Which of the films with (10-10) faces has the wanted surface energy?

Which of 11 films with (10-10) faces has a surface energy of 0.61 J/m², within 0.10 J/m²? We calculate the surface energy with PBE in GPAW, one candidate at a time.

The next table collects the mean nearest-neighbour distance for each candidate, as found in earlier calculations.

```
candidate        crystal structure    film  mean nearest-neighbour distance (Å)
CuAuGe2(10-10)               P-3m1   3.4 Å                               2.4661
Al6Cu2Ru(10-10)              P-3m1  10.6 Å                               2.4804
Hg2SeS(10-10)               P6_3mc   3.8 Å                               2.5367
V2AlC(10-10)              P6_3/mmc   5.0 Å                               2.1653
HfTi2C3(10-10)               P-3m1   5.5 Å                               2.0244
CuCl(10-10)               wurtzite   6.6 Å                               2.2708
Hf3As2S3(10-10)              P-62m   6.2 Å                               2.4499
FeSi(10-10)              NiAs type   4.8 Å                               2.3093
NaSrP(10-10)                 P-62m  20.0 Å                               2.9750
MoC(10-10)               NiAs type   7.6 Å                               2.1344
AlAuO2(10-10)             P6_3/mmc  12.7 Å                               1.9711
```

The choice follows a trend seen in earlier results for films with (10-10) faces. Those with a larger mean nearest-neighbour distance mostly have a lower surface energy.

Our first choice, AlAuO2(10-10), yields 0.84 J/m². That is too high, so we turn to a crystal with a larger mean nearest-neighbour distance: HfTi2C3(10-10), with 2.0244 Å. It gives 3.95 J/m². The value for HfTi2C3(10-10) departs from the target, against expectation. We keep in mind that the mean nearest-neighbour distance is only a guide, and go on. We need a lower value, so we choose NaSrP(10-10), with a larger mean nearest-neighbour distance of 2.9750 Å. Its result is 0.68 J/m². This crystal meets the requirement, and we end the search.